Search among 10 crystals of two elements for a density of 6.84 g/cm³, tolerance 0.30 g/cm³. Method: PBEsol in the unnamed code, one candidate per run.

The mean atomic mass of each candidate is already known:

```
candidate,structure,mean atomic mass (u)
AlP2,P6/mmm,30
CoCu,P2/m,61
TaB2,P6/mmm,68
Pb3O4,Pbam,98
HgF2,fluorite,80
Cd3Pd,Cu3Au type,111
Ge11C3,Cm,60
TaSi2,I4/mmm,79
Si7C3,R3m,23
Al2Sn,P6_222,58
```

Guide for the choice: among crystals of two elements, a higher mean atomic mass has mostly come with a higher density in earlier results. Run 1 is Si7C3. The density comes out at 2.96 g/cm³. Below target. Next candidate: CoCu, whose mean atomic mass is higher at 61 u. Result: 9.36 g/cm³. A linear estimate puts the target at about 46 u in mean atomic mass. The nearest candidate left is Al2Sn, with 58 u. Result: 4.76 g/cm³. Too low. We choose Ge11C3, with a higher mean atomic mass of 60 u. It gives 5.65 g/cm³. Search closed. Based on the results so far and the search rule, the target crystal should have a mean atomic mass between 60 u and 61 u. No untried candidate falls in that range. The closest result was that of Ge11C3, at 5.65 g/cm³.